**Selecting from films that contain titanium by electron affinity**

Using SIESTA 5.4.2 with PBEsol+U, we calculate the electron affinity of one candidate at a time until one of the 8 films that contain titanium comes within 0.07 eV of 3.11 eV. The crystal structures were relaxed beforehand with a different method, PBEsol. The table below lists the band gap of each candidate, taken from earlier calculations.

```
candidate        crystal structure    film  band gap (eV)
HfTiO4(100)                 Pmn2_1   7.8 Å          4.168
TiSnO4(100)                 Pmn2_1   9.2 Å          1.362
TiO2(001)                     Pnma   9.0 Å          2.995
TiGe2O6(001)                    C2   5.8 Å          2.498
BaSrTiSnO6(100)                I-4  11.3 Å          2.448
ZrTiO4(010)                   P2/c   5.1 Å          3.910
TiSiO4(100)                   Cmmm   9.4 Å          1.113
MgTi2O5(001)                  Cmcm  15.0 Å          2.742
```

For films that contain titanium, earlier results give a useful rule: the band gap and the electron affinity mostly move in opposite directions, so a larger band gap points to a smaller electron affinity. We let this guide the search.

For BaSrTiSnO6(100), our first candidate, the calculation gives 3.45 eV. To bring the result down, we pick a crystal with a larger band gap, namely MgTi2O5(001) at 2.742 eV. The calculation gives 3.06 eV. This crystal meets the target of 3.11 eV within the tolerance, so it is the one we were looking for. The search took two runs.